## Tuning the volume per atom of Ta3NbO10 (Amm2) by share of Ta replaced by V

At which share of Ta replaced by V does Ta3NbO10 (Amm2) have a volume per atom of 16.426 Å³, to within 0.200 Å³? We address this with PBE calculations in GPAW. Only the settings 0, 33.3, 66.7 and 100 % were available for the runs.

A first calculation at 100 % returns 15.180 Å³.
Since the first setting lies at one end of the range, a result that is too low leaves only one side open. The search moves to 66.7 %. This run gives 15.914 Å³.
By a linear estimate, the target lies at roughly 43 %. The run is made at 33.3 %, the nearest available setting. It returns 16.735 Å³.
Between 33.3 % and 66.7 % there is no further setting to try. The target of 16.426 Å³ falls between their results, yet neither is close enough. Of the two, 33.3 % comes closest with 16.735 Å³. A straight line through both results crosses the target at roughly 46 %.

The runs described above are summarised here in the order in which they were performed.

| share replaced (%) | volume per atom (Å³) |
|---|---|
| 100 | 15.180 |
| 66.7 | 15.914 |
| 33.3 | 16.735 |